This search covers 14 crystals that contain oxygen. The target is a volume per atom of 10.4 Å³, within 0.4 Å³, and each candidate gets its own PBE run in VASP. The table lists the known mean atomic mass of every candidate.

```
candidate,structure,mean atomic mass (u)
SiPbB2O6,R-3,35.3
ScNbO4,P2_1,33.6
HfVO4,Pmc2_1,48.9
Mg2ZnCdO4,Amm2,36.3
BaYAu2O5,P4/mmm,77.8
Ta2ZnO6,P4_2/mnm,58.1
Ba2O3,I4_1md,64.5
LaYFe2O6,P4/mmm,43.5
LiYZrHfO6,I-4,46.2
LaSO,Cmce,62.3
LiScCr2O4,Pmmm,27.5
MgZn4O5,Cm,36.6
ZrGeO4,Pmn2_1,38.0
NaLaTi2O6,Amm2,35.4
```

In crystals that contain oxygen, a larger volume per atom mostly goes with a higher mean atomic mass, according to earlier results. This guides the search.

1. First candidate: HfVO4, with 18.0 Å³.
2. Since the result is too high, the next candidate has a lower mean atomic mass: LiScCr2O4, at 27.5 u, giving 10.6 Å³.

This crystal fits, and the search is done after two runs.